A value of the share of Se replaced by S is sought for which CdSe (wurtzite) has a band gap of 0.60 eV, within 0.03 eV. The band gap is calculated with PBEsol using GPAW. Only the settings 0, 16.7, 50, 83.3 and 100 % can be used for runs.

The search is begun at 50 %, where 0.78 eV is found.

Too high a value is obtained, and with one run alone the direction cannot be judged. A second run at 83.3 % gives 0.96 eV.

The last two runs, joined by a straight line, put the target at roughly 17 %. The run is made at 16.7 %, the nearest available setting, and gives 0.60 eV.

With this result inside the tolerance, the search is complete after three runs.